Unnamed-code calculations with r2SCAN guide the search. The target is a volume per atom of 13.80 Å³ for Ru (hcp), within 0.03 Å³. We vary the biaxial strain in the plane normal to [001]. The runs exist for 0, +0.5, +1, +1.5, +2, +2.5 and +3 %, and for no other settings.

We begin with 0 %. This gives 13.50 Å³. Here stretching a crystal usually gives it more volume. Our result is too low, so +0.5 % is the sensible next step. It yields 13.60 Å³. A straight line through the last two runs reaches the target at about +1.50 %. The nearest available setting is +1.5 %. It gives 13.79 Å³. This lies within the tolerance of the target, so the search ends.